This section records a search for the share of Mg replaced by Cd that brings the volume per atom of MgO (rock salt) to 13.13 Å³, with a tolerance of 0.20 Å³. All runs use PBEsol in VASP 6.6.1. Calculations are available only at the following settings: 0, 25, 50, 75 and 100 %.

At 25 %, the first run yields 10.62 Å³.

The value is too low. As a single run gives no direction, a second is made at 0 %, giving 9.33 Å³.

A linear estimate based on the last two runs gives about 74 %. Taking the nearest available setting, 75 %, the result is 12.38 Å³.

The last two runs, joined by a straight line, point to about 93 %. The nearest setting that can be used is 100 %, giving 13.04 Å³.

As this falls within the tolerance, the search is complete.